**Screening of crystals of space group Immm for a set mean nearest-neighbour distance**

Which of 9 crystals of space group Immm has a mean nearest-neighbour distance of 2.53 Å, within 0.03 Å? The mean nearest-neighbour distance is calculated with PET-OMat-S in UPET, one candidate at a time. Known values of mean atomic mass for all candidates are as follows.

```
candidate,mean atomic mass (u)
Hf3TiO8,59
Ni2Pd,75
TiSi3O8,22
AlCo2Ir,84
ZrTi3O8,30
Zr3Hf2N5,70
Li3NiC4,16
TaNbV2O8,42
Si3GeO8,24
```

Among crystals of space group Immm, a higher mean atomic mass has mostly gone with a larger mean nearest-neighbour distance in earlier results. The search uses this as a guide. First, TiSi3O8 is calculated, giving 1.80 Å. Since the result is too low, AlCo2Ir is chosen for its higher mean atomic mass (84 u). It gives 2.51 Å. This is within the tolerance of the target, so this crystal is the one sought.